# Dependence of the in-plane stress of ZrHfTiSiO8 (P2) on the biaxial strain in the (100) plane

I looked for the biaxial strain in the (100) plane at which the in-plane stress of ZrHfTiSiO8 (P2) reaches -4.48 GPa, within 0.40 GPa, by calculating it with PBEsol in GPAW. Only -2, -1, +1 and +2 % can be used as settings.

A first run at -1 % results in -2.24 GPa. At this point the result was too high. It is known that more stretching needs more tensile stress, so the next run used -2 % and gave -4.52 GPa. That is close enough to the target of -4.48 GPa, and no further runs were needed.